At what strain along [0001] under uniaxial stress does the volume per atom of MoS2 (P6_3/mmc) come to 17.733 Å³ within 0.020 Å³? I determined this with PET-OMat-S+D3(BJ) calculations in UPET. The available runs cover 0, +0.75, +1.5 and +2.25 % and nothing in between.

Starting at 0 %, I obtain 17.487 Å³. At this point the value was too low, and it is known that stretching a crystal usually gives it more volume. Following that, I tried +1.5 %, which gave 17.737 Å³. That is within the tolerance, so I ended the search here after two runs.